Finding the strain along [0001] under uniaxial stress that gives WMo2N3 (P-3m1) a chosen volume per atom

For WMo2N3 (P-3m1), the task is to find the strain along [0001] under uniaxial stress at which the volume per atom equals 10.088 Å³ to within 0.006 Å³. The runs below are r2SCAN calculations done in VASP 6.6.1. Keep in mind that the settings are fixed in advance. Only -1, 0, +1 and +2 % can be used.

The search begins with a run at 0 %, which gives 10.048 Å³. To correct a value that is too low, we use the fact that stretching a crystal usually gives it more volume. This leads to +2 %, and the run gives 10.132 Å³. The last two runs define a straight line, which crosses the target at about +1.0 %. At +1 %, the nearest available setting, the result is 10.089 Å³. This is within the tolerance, so the search ends after three runs.